### Screening crystals that contain tin by band gap

Calculations with the unnamed plane-wave code, using PBEsol, are performed candidate by candidate in order to find which of 12 crystals that contain tin has a band gap of 1.10 eV, within 0.05 eV.

The mean nearest-neighbour distance of every candidate is already known from previous calculations. The values are as follows.

```
candidate    structure  mean nearest-neighbour distance (Å)
Ge2SnO6           C2/c                                 1.78
Zr2CoAuSn2         R3m                                 2.61
GeSn4Te5            I4                                 2.99
Ge2SnTe3            Cm                                 2.86
Cr6GeSn          P-6m2                                 2.46
SiSn2PbO8           P2                                 1.91
AuSn2         fluorite                                 2.89
SiGe2SnC4   I2_12_12_1                                 1.96
SiSn2N4         P2_1/m                                 1.86
AgSn2         fluorite                                 2.89
Si5Ge5SnC           Pm                                 2.26
Si3Ge4Sn         I-42m                                 2.43
```

In earlier results for crystals that contain tin, the mean nearest-neighbour distances and band gaps have mostly moved in opposite directions, a larger mean nearest-neighbour distance usually meaning a smaller band gap. The selection follows this pattern. Starting with SiSn2PbO8, one obtains a band gap of 0.79 eV. The next candidate, Ge2SnO6, has a smaller mean nearest-neighbour distance, namely 1.78 Å, since the last result was too low. Its value is 2.25 eV. On a linear estimate from the last two results, the target corresponds to a mean nearest-neighbour distance of roughly 1.88 Å. The closest remaining candidate is SiSn2N4, at 1.86 Å, which yields 1.07 eV. This is the crystal that was sought, and the search ends after three runs.